## Sr2HfTiO6 (I4/m): finding the biaxial strain in the (001) plane that gives a chosen band gap

At what biaxial strain in the (001) plane does the band gap of Sr2HfTiO6 (I4/m) reach 2.799 eV, within 0.006 eV? Calculations with PBEsol in VASP 6.6.1 answer this question. Only the settings -1.5, -1, -0.5 and 0 % can be computed.

We begin at 0 %. The result is 2.730 eV.

With the first run at the edge of the range and its value too low, one side of the range is closed. The next run is at -0.5 %. Its value is 2.764 eV.

A linear estimate from the last two runs puts the target near -1.01 %. We run at -1 %, the closest available setting, and obtain 2.803 eV.

This value is close enough to the target of 2.799 eV. No further run is needed.